Which of 13 crystals of space group Amm2 that contain oxygen gives a density of 5.3 g/cm³? We accept results within 0.2 g/cm³. Calculations use SevenNet-0 in SevenNet, one candidate at a time.

Each candidate comes with a known mean atomic mass, shown here.

| candidate | mean atomic mass (u) |
|---|---|
| K2CuAuO4 | 50.34 |
| KInCu2O4 | 43.13 |
| BaCaZr2O6 | 45.59 |
| BaCaHf2O6 | 63.04 |
| Zr2GaTlO6 | 55.25 |
| BaCaTi2O6 | 36.91 |
| KYHf2O6 | 58.10 |
| BaSrTa2O6 | 68.28 |
| Ba2NbBiO6 | 67.25 |
| ZnPt3S5O | 82.69 |
| CaTiO3 | 27.19 |
| Li4TeSeO8 | 25.88 |
| GeSiO3 | 29.74 |

We pick candidates using earlier results for crystals of space group Amm2 that contain oxygen. In that group, mean atomic masses and densities mostly rise together.

First up is BaSrTa2O6, with a density of 8.1 g/cm³.

This is too high. So we pick a crystal with a lower mean atomic mass: BaCaTi2O6, at 36.91 u. It gives 4.8 g/cm³.

Drawing a straight line through the last two results gives a mean atomic mass of about 41.66 u. We pick KInCu2O4, whose mean atomic mass of 43.13 u is closest. It gives 5.3 g/cm³.

KInCu2O4 meets the target with 5.3 g/cm³. The search took three runs.